For GeC (P6_3/mmc), the aim is a density of 4.638 g/cm³, within 0.008 g/cm³. The question is what strain along [0001] under uniaxial stress gets there, and LDA calculations in GPAW answer it. Here the choice is restricted: a run can be set up at -3.6, -2.4, -1.2 and 0 %, but nowhere else.

To begin with, a calculation at 0 % yields 4.531 g/cm³. It is well established that stretching a crystal usually lowers its density. Given that the current value is too low, -2.4 % is the natural next choice, and it yields 4.641 g/cm³. At -2.4 %, with 4.641 g/cm³, the target of 4.638 g/cm³ is reached within the tolerance. Strictly, interpolation between the runs suggests 4.638 g/cm³ is hit at about -2.33 %.